Finding the biaxial strain in the (0001) plane that gives GeSn4Te4Se (R3m) a target volume per atom

For GeSn4Te4Se (R3m), the biaxial strain in the (0001) plane is varied until the volume per atom reaches 29.125 Å³ within 0.050 Å³. All runs use PBEsol in VASP. Calculations can be performed at -1.2, 0, +1.2 and +2.4 % only.

Starting at -1.2 %, the run returns 28.826 Å³.

It is known that stretching a crystal usually gives it more volume. As the value so far is too low, +1.2 % is the appropriate next setting. It yields 29.458 Å³.

From the last two runs, a linear estimate places the target at about -0.1 %. At 0 %, the nearest setting available, the result is 29.144 Å³.

The result matches the target 29.125 Å³ within the tolerance, so no further runs are needed.

All runs from the steps above are collected in the following table in chronological order.

<table>
<tr><th>strain (%)</th><th>volume per atom (Å³)</th></tr>
<tr><td>-1.2</td><td>28.826</td></tr>
<tr><td>1.2</td><td>29.458</td></tr>
<tr><td>0</td><td>29.144</td></tr>
</table>